Here we look for a share of Sb replaced by P that brings the Poisson's ratio of Al5In2Sb6As (Cm) to 0.2723. The tolerance is 0.0006. The runs use PET-MAD-S 1.6 in UPET. Pick from 0, 33.3, 50, 83.3 and 100 %. Those are the only settings we can run.

We start at 100 %. The result is 0.2652. The first run sat at one end of the settings, and the value was too low. There is nowhere to go but the other way. So the next run uses 83.3 %, which gives 0.2677.

Using a straight line through the last two runs, we expect the target near 53 %. The closest setting is 50 %, and it gives 0.2705. A straight line through the last two runs reaches the target at about 29 %. The nearest available setting is 33.3 %. It gives 0.2727. This is close enough to the target of 0.2723, and we stop after four runs.